My aim was to find the share of P replaced by As for which the lattice parameter a of Mg2PBr (P-6m2) comes to 4.6298 Å with an accuracy of 0.0040 Å. I did this with AM05 in SIESTA. Only 0, 33.3, 66.7 and 100 % could be used as settings in my runs.

At 66.7 %, where I began, the value came out as 4.6918 Å. The value was above the target, but with only one run I did not know in which direction to change the setting. I therefore tried 33.3 % next and got 4.6617 Å. Since the change was in the right direction but too small, I continued to 0 % and got 4.6325 Å. The result is within the tolerance, which ended the search after three runs.